Picking one crystal from crystals of space group Cm by its bulk modulus

Target: a bulk modulus of 57.7 GPa, within 4.0 GPa, among 10 crystals of space group Cm. Calculations run one candidate at a time, with PET-OMAD-S in UPET. From earlier calculations, volume per atom for each candidate is as follows.

| candidate | volume per atom (Å³) |
|---|---|
| Zn2Cd2SeS3 | 22.610 |
| Al3Ga2Sb4As | 27.604 |
| AlGaIn4As6 | 26.315 |
| Mg4Te3Se | 31.385 |
| Al3Ga3Sb2As3P | 24.114 |
| Hf2Sn2TeS7 | 23.754 |
| YSc3GaN5 | 11.518 |
| Si6SnC3 | 13.735 |
| Sc2Sb2Te5Se | 29.620 |
| Ga2In2SbAs3 | 26.764 |

In crystals of space group Cm, volume per atom is a useful guide, since earlier results mostly pair a larger volume per atom with a lower bulk modulus. A first calculation for Mg4Te3Se gives 36.5 GPa. To raise the result, the next crystal has a smaller volume per atom: Al3Ga2Sb4As, at 27.604 Å³. Its calculation gives 52.1 GPa. Linear estimate from the last two results: a volume per atom of about 26.247 Å³. Next is AlGaIn4As6 (26.315 Å³), the closest left, with 56.8 GPa. That matches the target of 57.7 GPa within the tolerance. Search done after three runs.